For Co (hcp), we search for the share of Co replaced by Pd that gives a lattice parameter a of 2.7425 Å within 0.0200 Å. The calculations use SevenNet-0 in SevenNet. Only the settings 0, 37.5, 50, 75 and 100 % are open to calculation.

Our first run uses 37.5 % and returns 2.6563 Å. Since the result is too low and one run does not fix the direction, a second run follows at 50 %. It gives 2.6904 Å. Drawing a straight line through the last two results, we expect the target at about 69 %. The nearest setting, 75 %, yields 2.7488 Å. This is close enough to the target of 2.7425 Å, which ends the search after three runs.